Which of these 15 films with (100) faces has an electron affinity of 2.33 eV, give or take 0.09 eV? One candidate at a time, PBEsol calculations in VASP answer that.

Here is the band gap for each candidate, taken from earlier calculations:

```
candidate        crystal structure    film  band gap (eV)
AlGa2SbAs2(100)              I-4m2   4.1 Å            1.0
BSbO4(100)                     I-4   9.6 Å            2.4
In2AgAsSe2(100)              I-4m2   4.3 Å            0.3
Ga3As2P(100)                 I-4m2   7.9 Å            0.9
ZrHfO4(100)                   Pmmn   7.2 Å            3.5
SrLaGaO4(100)                 I4mm   7.7 Å            2.8
Al2GaAsP2(100)                Imm2  11.7 Å            1.0
CdPbS2(100)                 Pmn2_1   3.9 Å            1.4
Te8Se(100)                      C2   7.4 Å            0.8
In2O3(100)                    Pbcn  12.0 Å            1.0
BiSbSe3(100)                  Pnma   5.8 Å            0.9
B3P2N(100)                    Imm2   9.0 Å            1.0
Li2ScInO4(100)               I-4m2   6.4 Å            2.6
MgGeN2(100)                 Pna2_1  13.7 Å            1.4
ZnCdHgTe3(100)                Imm2   9.0 Å            1.1
```

The choice is guided by a trend seen in earlier results for films with (100) faces: a larger band gap mostly goes with a smaller electron affinity.

The first candidate is MgGeN2(100), and its electron affinity comes out as 3.46 eV. Too high. Moving to a larger band gap, the next candidate is Li2ScInO4(100) at 2.6 eV, giving 2.73 eV. From a linear estimate, the target should be near a band gap of 3.3 eV. Among the remaining crystals, ZrHfO4(100) (3.5 eV) is closest and gives 2.36 eV. With that, the search is over, since this crystal meets the target within tolerance.